Which of 14 crystals that contain vanadium has a formation energy of −0.4788 eV/atom, within 0.0900 eV/atom? The formation energy is calculated with PBEsol in VASP, one candidate at a time. The candidates are listed with their known mean atomic masses:

| candidate | structure | mean atomic mass (u) |
|---|---|---|
| Y2V2AlSb | Amm2 | 71 |
| TaV3C4 | Pm-3m | 48 |
| V2GaInO8 | P-1 | 35 |
| Ta2V3MoC6 | P3m1 | 57 |
| TiVMnCu | P4mm | 54 |
| VWGe4 | C2/m | 88 |
| V4AlPd2Bi | Cm | 82 |
| HfVO4 | I4_1md | 49 |
| HfV2 | cubic Laves | 93 |
| V2AlC | P6_3/mmc | 35 |
| SrVPb2 | I4/mmm | 138 |
| V2TeSe | P-6m2 | 77 |
| NbVN | P3m1 | 53 |
| V2GeTe4 | I-4m2 | 98 |

For crystals that contain vanadium, a higher mean atomic mass has mostly been found together with a higher formation energy in earlier results. The next candidate was selected on this basis.

First run, HfV2: formation energy 0.0277 eV/atom. Above target, hence a candidate with a lower mean atomic mass: V2TeSe (mean atomic mass 77 u) gives −0.2945 eV/atom. A straight line through the last two results puts the target at a mean atomic mass of about 68 u. Of those left, Y2V2AlSb comes nearest (71 u) and gives −0.2272 eV/atom. The result for Y2V2AlSb moved away from the target, against the rule of thumb. The mean atomic mass is therefore not all that counts. The search is continued. To bring the value down, TiVMnCu is calculated (mean atomic mass 54 u, lower): −0.1197 eV/atom. Departure from the rule of thumb at TiVMnCu: the result moved away from the target. More than the mean atomic mass is involved. The search is continued. Since the result is too high, TaV3C4 follows, its mean atomic mass being lower at 48 u. It gives −0.5104 eV/atom. The crystal sought is therefore this one. No further candidates were examined.